Using PBEsol in VASP, I searched for the share of Ga replaced by In at which Al2Ga2AsP3 (Pm) has a lattice parameter c of 13.29 Å, with a tolerance of 0.03 Å. It should be said that runs could only be carried out at 0, 25, 50, 75 and 100 %, and no intermediate settings were considered.

I started at 25 %, which gives 13.04 Å. Since this is too low and a single run gives no direction, a second run followed at 75 %, giving 13.30 Å. Since this is within the tolerance, the search stopped at this point, having taken two runs.